Out of 8 crystals of three elements, the aim was to find one with a refractive index at 589 nm of 2.93, allowing 0.05. Candidates were calculated one after another with LAK in VASP.

Each candidate's minimum direct gap had been calculated earlier. The values were as follows.

<table>
<tr><th>candidate</th><th>structure</th><th>minimum direct gap (eV)</th></tr>
<tr><td>Mg2PN3</td><td>Cmc2_1</td><td>5.4</td></tr>
<tr><td>CdGeP2</td><td>I-42d</td><td>1.4</td></tr>
<tr><td>W3MoO12</td><td>I4mm</td><td>0.8</td></tr>
<tr><td>YCuS2</td><td>P-4m2</td><td>2.0</td></tr>
<tr><td>MgGeP2</td><td>I-42d</td><td>2.2</td></tr>
<tr><td>SrTiO3</td><td>cubic perovskite</td><td>2.8</td></tr>
<tr><td>CuInS2</td><td>P-4m2</td><td>0.5</td></tr>
<tr><td>MgSiO3</td><td>Cmcm</td><td>6.2</td></tr>
</table>

The choice was guided by earlier results for crystals of three elements: among them, a larger minimum direct gap mostly came with a lower refractive index at 589 nm.

We began with CdGeP2 and obtained 3.79.

The last value exceeded the target, so Mg2PN3, with its larger minimum direct gap of 5.4 eV, was calculated next, giving 1.98.

The linear estimate from the last two runs was a minimum direct gap of about 3.3 eV. Among the crystals left, SrTiO3, at 2.8 eV, was nearest, and its calculation gave 2.47.

The last value fell short of the target, so YCuS2, with its smaller minimum direct gap of 2.0 eV, was calculated next, giving 2.96.

This crystal met the target within the tolerance, and the search ended after four runs.